Calculations with PET-MAD-S 1.6 in UPET were used to find the biaxial strain in the (001) plane at which the volume per atom of LaNbSe4 (I4_1/a) came to 27.9 Å³, to within 0.1 Å³. Runs were available for -3, -2, -1 and 0 %, and only for these.

The run at -1 % came first and yielded 28.3 Å³. The result up to this point was too high, and stretching a crystal usually gives it more volume. The search accordingly moved to -2 %, where the value was 28.1 Å³. The straight line through the last two points crossed the target at about -3.0 %. At -3 %, the nearest setting, the result was 27.9 Å³. With this the target of 27.9 Å³ was met within the tolerance, and the search stopped.